Finding a crystal with a given Debye temperature among crystals that contain gallium

We searched 12 crystals that contain gallium for one with a Debye temperature of 496.23 K, within 10.00 K. Each candidate was calculated in turn with PET-MAD-S 1.6 in UPET. The table lists the mean atomic mass of each candidate, which was already known.

| candidate | structure | mean atomic mass (u) |
|---|---|---|
| Al8GaInP10 | Cm | 36 |
| AlGaCu2Te4 | I-4 | 92 |
| LiLaGa3 | I-4m2 | 71 |
| AlGa3In4N8 | P-4 | 50 |
| AlGa2InSb3P | P1 | 85 |
| AlGa2P3 | I-4m2 | 43 |
| Al2Ga3Sb3N2 | Imm2 | 66 |
| AlGa2In3Sb4P2 | C2 | 88 |
| Sc4AlGa2BN8 | P1 | 29 |
| AlGa4BN6 | P3m1 | 33 |
| Al2GaSb2P | Imm2 | 66 |
| Ga6AsN5 | P31m | 47 |

Earlier results for crystals that contain gallium show that those with a higher mean atomic mass mostly have a lower Debye temperature. We used this to guide the choice. The first calculation, for Sc4AlGa2BN8, gives 666.33 K. The result exceeds the target. AlGa3In4N8, with its higher mean atomic mass of 50 u, gives 498.84 K. This crystal meets the target of 496.23 K, and the search ends.